How to find the pressure that gives Cu (fcc) a wanted elastic constant C11

Using PBEsol in VASP 6.6.1, we calculate the elastic constant C11 of Cu (fcc) at several settings of the pressure, looking for the one that gives 223 GPa within 2 GPa. Runs are available at 0, 1.5, 3 and 6 GPa and at no other settings.

Starting at 0 GPa, the calculation returns 204 GPa. The value from the first run, made at the end of the range, is too low. The remaining settings all lie on one side, so 3 GPa comes next. It yields 222 GPa. That is within the tolerance, and no further runs are needed.